**Search among crystals of space group Imm2 for a given Young's modulus**

For 11 crystals of space group Imm2, the aim is to find one with a Young's modulus of 376 GPa (tolerance 10 GPa). The Young's modulus was obtained one candidate at a time, using PET-MAD-S 1.6 in UPET. The following table lists the previously calculated volume per atom of each candidate.

| candidate | volume per atom (Å³) |
|---|---|
| Ga2InSb2As | 28.73 |
| Sc2AlGaN4 | 10.20 |
| Ga3AsN2 | 14.44 |
| Al3Ga2P4N | 18.14 |
| Ga3Sb2P | 25.69 |
| HfTaNbC3 | 11.50 |
| Ga3As2P | 21.92 |
| Zr3HfTiN5 | 11.58 |
| TiNb3N4 | 10.62 |
| Al3As2P | 22.10 |
| In3As2P | 27.48 |

Since earlier results for crystals of space group Imm2 show that a lower Young's modulus is mostly found together with a larger volume per atom, the candidates were chosen accordingly. The first candidate is Ga3Sb2P, for which a Young's modulus of 89 GPa is obtained. The value is too low. A candidate with a smaller volume per atom, Zr3HfTiN5 at 11.58 Å³, was calculated next and yields 335 GPa. As the result is below the target, Sc2AlGaN4 was chosen next for its smaller volume per atom (10.20 Å³). This gives 376 GPa. This is therefore the crystal that was being looked for, with the target of 376 GPa met within tolerance.